Searching crystals of space group C2 for a chosen transverse speed of sound

The task is to find which of 16 crystals of space group C2 comes to a transverse speed of sound of 2.936 km/s, allowing 0.100 km/s. The candidates are calculated with PET-OMat-S in UPET 0.3.1, one at a time.

Each candidate's mean atomic mass is known in advance and appears in the table below.

| candidate | mean atomic mass (u) |
|---|---|
| Zr2Ti2Si5Ge3 | 53.04 |
| In3Au7 | 172.32 |
| V2Si3Ge | 43.13 |
| Ga4Ag2As2Se3S | 76.12 |
| Cu2B2Te3S | 70.45 |
| AlGa2In5Te8 | 110.08 |
| Ta3Nb3C4N2 | 74.80 |
| Ta4Nb2CN2 | 105.52 |
| Mg3Zn3In4N8 | 46.69 |
| Zn2Ge2As3P | 66.47 |
| TaNbN2 | 75.47 |
| Zn2Ge2Sb3P | 84.03 |
| Al3InCu2Au2Te8 | 108.60 |
| HfTiSi3Ge | 63.87 |
| Ga2Cu2Se3S | 66.94 |
| In4CuAuSn4 | 119.46 |

Among crystals of space group C2, the transverse speed of sound has mostly been found to decrease as the mean atomic mass becomes higher in earlier results, so this helped decide which candidate to try next.

Ga2Cu2Se3S is calculated first, with a result of 2.387 km/s. The result lies below the target, so Zr2Ti2Si5Ge3 is tried next, as its mean atomic mass is lower (53.04 u). It gives 3.926 km/s. The last two results give a straight line. The target lies at a mean atomic mass of about 61.98 u. Of the candidates left, HfTiSi3Ge is closest (63.87 u). It gives 3.611 km/s. This is too high, so the next candidate has a higher mean atomic mass: Zn2Ge2As3P, with 66.47 u. It gives 2.874 km/s. With this value inside the tolerance, this crystal is the one that was looked for.